This section looks for the biaxial strain in its plane at which the ionisation energy of BiSbTe3 (single layer) is 5.06 eV, within 0.03 eV. All runs use HSE06@PBE in GPAW. Before these calculations, all structures were relaxed with PBEsol. The accessible settings are limited to -3, -1.5, 0, +1.5 and +3 %, and no intermediate values can be run.

A first run at 0 % yields 5.24 eV. The result lies above the target, but one run cannot tell which way to move. At −1.5 %, the second run gives 5.05 eV. This meets the target of 5.06 eV within the tolerance, and no further runs are needed after two runs. Between the runs, interpolation puts the point of exactly 5.06 eV at about −1.42 %.